## Tuning the volume per atom of PtSn3Se8 (P-3m1) through the biaxial strain in the (0001) plane

We look for the biaxial strain in the (0001) plane that gives PtSn3Se8 (P-3m1) a volume per atom of 24.874 Å³, within 0.020 Å³, using rev-vdW-DF2 calculations in VASP 6.6.1. The available runs cover -1.6, -0.8, 0, +0.8 and +1.6 % and nothing in between.

At 0 %, the first calculation yields 24.680 Å³.

The value so far is too low. Since stretching a crystal usually gives it more volume, the next setting to try is +1.6 %, which gives 24.878 Å³.

That meets the target: at +1.6 %, the value is 24.878 Å³, after two runs in all.